At which biaxial strain in the (111) plane does the basal-plane phonon-limited resistivity at 300 K of W (bcc) come to 4.7 μΩ cm, within 0.1 μΩ cm? To answer this, PBEsol calculations are run in the unnamed code at several settings. The set of settings for which runs can be carried out is fixed to -2, -1, +1 and +2 %.

Starting at +2 %, the calculation returns 5.9 μΩ cm. The first run used the setting at one end of the available range, and its result was too high. Only settings on one side of it remain, so the next run uses -1 %, which gives 4.9 μΩ cm. The last two results define a straight line that reaches the target at about -1.6 %. Since the closest setting available is -2 %, the next run uses it and gives 4.7 μΩ cm. The search is complete after three runs, because this value is within the tolerance.